The question was which of 10 crystals that contain indium came to an elastic constant C11 of 293.0 GPa, within 5.0 GPa. Candidates were calculated one after the other with MACE-MPA-0 in MACE.

Earlier calculations had given the formation energy for every candidate. These values are listed below.

| candidate | structure | formation energy (eV/atom) |
|---|---|---|
| AlInCu2O5 | P6_3/mmc | -1.546 |
| AlIn3O6 | R3 | -2.038 |
| In2Cu2O5 | P6_3/mmc | -1.087 |
| YAlIn2N4 | I4/mmm | -0.506 |
| LiMg2In2Ir3 | P-4m2 | -0.306 |
| AlIn2As2P | P3m1 | -0.300 |
| In2Ni3Sn | P-6m2 | -0.205 |
| Al4In3As3P4 | R3m | -0.377 |
| Ga2InAsP2 | P3m1 | -0.318 |
| Al2InAsP2 | P3m1 | -0.442 |

The next candidate was chosen using earlier results for crystals that contain indium, in which a higher formation energy mostly came with a lower elastic constant C11.

Run 1 was on Al4In3As3P4. The elastic constant C11 came to 128.3 GPa.

The last result was below the target. Next was AlIn3O6, chosen for its lower formation energy of -2.038 eV/atom, and it gave 295.7 GPa.

The value fell within the tolerance, so the search ended with this crystal.